**Finding the strain along [100] under uniaxial stress that gives AlGaB2N4 (Amm2) the wanted volume per atom**

For AlGaB2N4 (Amm2) we search for the strain along [100] under uniaxial stress that gives a volume per atom of 8.313 Å³ within 0.008 Å³. Each run is a PBEsol calculation in VASP 6.6.1. Runs are possible only at -1, 0, +1 and +2 %.

Our first setting is 0 %. It gives 8.207 Å³. The current result is too low. It helps to recall that stretching a crystal usually gives it more volume. Following that, we moved to +1 %, with a result of 8.261 Å³.

Drawing a straight line through the last two points puts the target near +2.0 %. So we go to +2 %, which gives 8.314 Å³. This is close enough to the target of 8.313 Å³, and the search stops after three runs.

All runs from the steps above are gathered here in order of execution.

\begin{tabular}{lr}
\hline
strain (\%) & volume per atom (Å³) \\
\hline
0 & 8.207 \\
1 & 8.261 \\
2 & 8.314 \\
\hline
\end{tabular}